The aim was a density of 10.258 g/cm³ for TaNbVN3 (P3m1), with a tolerance of 0.020 g/cm³, reached by varying the pressure. All runs were done in VASP at the r2SCAN level. Runs were available for 0, 3, 6 and 12 GPa, and only for these.

Starting at 0 GPa, the calculation returned 10.077 g/cm³.

The result up to this point was too low, and pressure raises the density. The search accordingly moved to 3 GPa, where the value was 10.169 g/cm³.

From the last two runs, a linear estimate placed the target near 5.9 GPa. Since 6 GPa was the closest available setting, it was used, giving 10.258 g/cm³.

With this the target of 10.258 g/cm³ was met within the tolerance, and the search stopped.